Search for the biaxial strain in the (001) plane that yields a specified density in GeSnO2 (P4/nmm)

The biaxial strain in the (001) plane at which the density of GeSnO2 (P4/nmm) reaches 5.655 g/cm³, within 0.020 g/cm³, is determined from calculations with rev-vdW-DF2 in VASP. The settings accessible to the calculations are restricted to -3, -1.5, 0, +1.5 and +3 %.

A first run at 0 % gives 5.781 g/cm³.

Because stretching a crystal usually lowers its density, and the current value is too high, the search was moved to +1.5 %. There, 5.661 g/cm³ was obtained. The target value, 5.655 g/cm³, is thus reached within the tolerance, and the search was stopped.